### Matching a required effective hole mass within a set of crystals that contain aluminium

This record covers a search among 8 crystals that contain aluminium for an effective hole mass of 0.633 mₑ within 0.010 mₑ. The effective hole mass of each candidate was calculated individually, using LDA in Quantum ESPRESSO. Structural relaxation had been done separately, with r2SCAN. The table below records the band gap of each candidate, as obtained in earlier calculations.

```
candidate           structure  band gap (eV)
InAlN2                    R3m          0.834
ScAlO3       cubic perovskite          1.419
ZnAlSbTe                  R3m          0.956
AlGa4In3N8                 Pm          0.769
LaTiAlPbO6           P4_2/mmc          2.181
ScAl2B5P8                  Cm          0.346
Al7Sb2As2P3               R3m          0.300
Sc5Al3N8                 P3m1          1.298
```

The candidates were ordered using a trend found in earlier results for crystals that contain aluminium: those with a larger band gap mostly had a larger effective hole mass.

A first calculation for ZnAlSbTe returned 0.166 mₑ.

Since the value fell short of the target, LaTiAlPbO6 was chosen for its larger band gap of 2.181 eV. The result was 0.885 mₑ.

Since the value exceeded the target, ScAlO3 was chosen for its smaller band gap of 1.419 eV. The result was 0.632 mₑ.

The requirement was met, and no further crystals were examined.